For Ti3GeO8 (Pm), the strain along [010] under uniaxial stress is sought at which the mean nearest-neighbour distance equals 1.8230 Å, within 0.0003 Å. Calculations with PBEsol, carried out in VASP, provide the answer. Only the settings -2, -1, 0, +1 and +2 % are accessible to calculation.

Starting at -1 %, one obtains 1.8170 Å. The value obtained so far is too low. Since stretching a crystal usually moves its atoms apart, the next run is made at 0 %, which gives 1.8205 Å.

According to a straight line through the last two points, the target lies at about +0.7 %. Of the available settings, +1 % is nearest. It yields 1.8229 Å. The deviation from the target is within the tolerance, and the search ends here.

The table below records each run in the sequence in which it was performed.

\begin{tabular}{lr}
\hline
strain (\%) & mean nearest-neighbour distance (Å) \\
\hline
-1 & 1.8170 \\
0 & 1.8205 \\
1 & 1.8229 \\
\hline
\end{tabular}